For YScInN3 (P3m1), the question was which thickness of a film with (11-20) faces would bring the electron affinity to 2.8 eV, within 0.1 eV. Runs with HSE06 in the unnamed plane-wave code were made to settle it. We took the crystal structures as previously relaxed with PBE. Only 5, 6.7, 8.4 and 10.1 Å were open to calculation, so the answer had to be chosen from among these values.

Starting at 8.4 Å, we found 2.4 eV.
Too low, but one run alone did not reveal which way to move. A run at 6.7 Å followed and gave 2.5 eV.
That step moved in the right direction but fell short, so we went on to 5 Å and obtained 2.8 eV.
The run at 5 Å gave 2.8 eV, which was within the tolerance, so the search ended there.